**The mean nearest-neighbour distance of crystals that contain caesium and the selection of a candidate**

Which of 9 crystals that contain caesium has a mean nearest-neighbour distance of 3.016 Å, within 0.020 Å, is settled here by calculating the candidates one after another with r2SCAN in GPAW. The mean atomic mass is already known for every candidate and is listed below.

```
candidate	structure	mean atomic mass (u)
CsRbPdBr3Cl3	C2	74.54
Cs3AuTe	P6_3/mmc	144.66
CsTlCl3	cubic perovskite	88.73
CsAsCl4	Cmmm	58.27
Cs5Rb6NaO12	Pmm2	58.01
Cs2BaSnBr2Cl4	I4/mmm	82.35
CsPbF3	cubic perovskite	79.42
CsHg4As3	P4/mmm	145.00
CsZn4AsP2	P4/mmm	66.41
```

Among crystals that contain caesium, a higher mean atomic mass has mostly gone with a larger mean nearest-neighbour distance in earlier results, and the choice of candidates follows this.

1. For CsRbPdBr3Cl3, the first candidate, the mean nearest-neighbour distance comes out as 2.683 Å.
2. To bring the value up, the next candidate is CsTlCl3, whose mean atomic mass is higher at 88.73 u. The result is 2.978 Å.
3. With the value too low, Cs3AuTe follows, having a higher mean atomic mass of 144.66 u. It gives 3.730 Å.

Taken together, the three runs narrow the expected mean atomic mass of the wanted crystal to the range between 88.73 u and 144.66 u, with 3.016 Å as the aim. None of the candidates not yet tried lies in that range, so the search stops here. The closest value obtained was 2.978 Å, for CsTlCl3.